We search 10 crystals of two elements for one with an effective hole mass of 0.22 mₑ (to within 0.03 mₑ), calculating candidates one by one with LDA in FLEUR. Before the calculations, the structures were relaxed using PBE.

Earlier calculations provide the following minimum direct gaps for the candidates.

| candidate | structure | minimum direct gap (eV) |
|---|---|---|
| CaO | rock salt | 3.868 |
| SiC7 | P-43m | 2.829 |
| MgO | rock salt | 4.413 |
| SnC7 | P-43m | 1.447 |
| BaO | rock salt | 2.031 |
| SiO2 | rutile | 5.078 |
| GeC7 | P-43m | 2.462 |
| BAs | zinc blende | 3.224 |
| AlN | zinc blende | 4.023 |
| Si7Ge | P-4m2 | 0.598 |

For crystals of two elements, earlier results suggest that the effective hole mass is mostly larger where the minimum direct gap is larger, and the search follows this trend.

Starting with MgO, we obtain an effective hole mass of 0.84 mₑ. The value is above the target. The next candidate should have a smaller minimum direct gap. BaO has 2.031 eV, and it gives 1.05 mₑ. For BaO, the value went the wrong way despite its minimum direct gap, which shows that other factors matter too. The search goes on. To bring the value down, the search moves to a smaller minimum direct gap and takes Si7Ge (0.598 eV), which gives 0.20 mₑ. With this result the crystal meets the target of 0.22 mₑ, and we stop after three runs.